Out of 13 crystals that contain gallium, I wanted one whose minimum direct gap came to 4.5 eV within 0.1 eV. I ran BLYP calculations in Quantum ESPRESSO, one candidate after another. The geometries came from an earlier relaxation with r2SCAN.

Here is the mean atomic mass for each candidate, which was known beforehand.

| candidate | mean atomic mass (u) |
|---|---|
| AlGa2As3 (P3m1) | 65.20 |
| Sc3GaO6 (R3) | 30.06 |
| Y2ScGaN4 (R-3m) | 43.56 |
| Al2Ga2SbP3 (Pm) | 51.01 |
| Al2Ga2SbAs3 (Pm) | 67.49 |
| AlGa2Ag3O6 (C2/m) | 48.84 |
| GaAlN2 (P-4m2) | 31.18 |
| AlGaIn4P6 (P3m1) | 61.82 |
| GaAlN2 (P3m1) | 31.18 |
| GaAlN2 (I-42d) | 31.18 |
| AlGaIn4N6 (P3m1) | 53.34 |
| AlGa2P3 (P3m1) | 43.23 |
| AlGa2N3 (P3m1) | 34.74 |

For crystals that contain gallium, a higher mean atomic mass had mostly gone with a smaller minimum direct gap in earlier results. I chose candidates with that in mind.

1. The first candidate was AlGa2Ag3O6, and its minimum direct gap came out as 1.2 eV.
2. That was too low, so I took a crystal with a lower mean atomic mass next: GaAlN2 (P-4m2), with a mean atomic mass of 31.18 u. It gave 3.0 eV.
3. The result was below the target, so the next candidate needed a lower mean atomic mass. I chose Sc3GaO6 (30.06 u), which gave 4.4 eV.

Since that was close enough to 4.5 eV, this crystal was the one sought.